Selecting from crystals of space group P-43m by band gap

One candidate at a time, the band gap of 10 crystals of space group P-43m is calculated with revPBE in GPAW until one lies within 0.100 eV of 0.765 eV. Structures used here come from an earlier relaxation with PBE.

The table below lists the mean atomic mass, already known, for each candidate.

```
candidate  mean atomic mass (u)
SnC7                       25.3
Mg3Zn3P4                   39.3
MgZn3Te4                   91.4
B4PN3                      14.5
Rb4VS4                     57.9
GeC7                       19.6
Mg3ZnTe4                   81.1
SiC7                       14.0
Zn3Hg3P4                   92.2
GaCuSi                     53.8
```

Guiding the choice is a trend seen in earlier results for crystals of space group P-43m, where a higher mean atomic mass mostly goes with a smaller band gap.

1. First in line is Zn3Hg3P4, whose band gap is 0.000 eV.
2. Since the result is below the target, the next candidate has a lower mean atomic mass. The choice is Rb4VS4 (57.9 u), which gives 0.000 eV.
3. The value lies below the target, so the search turns to a lower mean atomic mass and takes Mg3Zn3P4, at 39.3 u. This gives 0.835 eV.

With this result, the crystal sought has been found.